**Surface energy across films that contain lead and the search for a target value**

We want to find, among 9 films that contain lead, one with a surface energy of 0.10 J/m², give or take 0.02 J/m². I calculate the surface energy with SevenNet-l3i5 in SevenNet for one candidate after the other. From earlier calculations, the mean nearest-neighbour distance of each candidate is already known. Here they are:

| candidate | crystal structure | film | mean nearest-neighbour distance (Å) |
|---|---|---|---|
| RhPb2(101) | I4/mcm | 4.5 Å | 2.77 |
| Sn4PbSe5(110) | I4/mmm | 12.0 Å | 2.80 |
| CdPtPb(100) | P4/nmm | 14.2 Å | 2.81 |
| PbClF(11-20) | P6_3/mmc | 6.4 Å | 2.51 |
| Pb3TeSe2(100) | Immm | 6.4 Å | 2.91 |
| Pb2SeS(11-20) | R-3m | 8.6 Å | 2.79 |
| Pb5Se4S(010) | Immm | 12.4 Å | 2.86 |
| Ba2SnPbO6(100) | I4/m | 5.9 Å | 2.17 |
| Pb4SeS3(11-20) | R-3m | 8.6 Å | 2.77 |

The choice was guided by earlier results for films that contain lead, where those with a larger mean nearest-neighbour distance mostly had a lower surface energy.

1. I started with Pb5Se4S(010), which gave 0.13 J/m².
2. The result lies above the target. The next candidate was Pb3TeSe2(100), with a larger mean nearest-neighbour distance of 2.91 Å, and it gave 0.09 J/m².

That matches the target of 0.10 J/m² within the tolerance, so this is the crystal I was looking for. It took two runs to find it.